# Strain along [0001] under uniaxial stress and the volume per atom of Al2O3 (R3m)

This section asks one question. What strain along [0001] under uniaxial stress gives Al2O3 (R3m) a volume per atom of 8.96 Å³, within 0.01 Å³? Runs with PBEsol in VASP 6.6.1 settle it. We can compute results at -2.4, -1.2, 0, +1.2 and +2.4 %, and at no other setting.

At -1.2 %, the first run yields 9.03 Å³.

The value so far is too high. It is known that stretching a crystal usually gives it more volume. The next run therefore used -2.4 % and gave 8.96 Å³.

This is close enough to the target of 8.96 Å³. The search stops here.